The pressure at which Ti2CS (P6_3/mmc) has a lattice parameter a of 3.200 Å (tolerance 0.003 Å) is determined from a series of r2SCAN calculations with the unnamed code. Calculations are available only at 0, 2.5, 5 and 10 GPa.

Run 1: 10 GPa, result 3.150 Å.

It is known that pressure usually shortens the lattice parameters. As the value so far is too low, the search continued with 2.5 GPa. The result was 3.188 Å.

A straight line through the last two runs reaches the target at about 0.1 GPa. The nearest available setting is 0 GPa, which gives 3.202 Å.

This satisfies the tolerance for the target value 3.200 Å, and the search ends after three runs.

Complete list of runs, in order of execution:

\begin{tabular}{lr}
\hline
pressure (GPa) & a (Å) \\
\hline
10 & 3.150 \\
2.5 & 3.188 \\
0 & 3.202 \\
\hline
\end{tabular}